## Pressure and the lattice parameter a of MgGeO3 (I4/mcm)

We seek the pressure that brings the lattice parameter a of MgGeO3 (I4/mcm) to 5.1326 Å, within 0.0050 Å, using PBE calculations in VASP 6.6.1. Runs can be made only at 0, 2.5, 5, 7.5 and 10 GPa.

The first run is at 0 GPa and gives 5.1838 Å. It is known that pressure usually shortens the lattice parameters. With the value too high, the search moves to 5 GPa, which gives 5.1301 Å. That meets the target of 5.1326 Å within the tolerance, so no further run is needed. Exact value 5.1326 Å: at about 4.77 GPa, by interpolation between runs.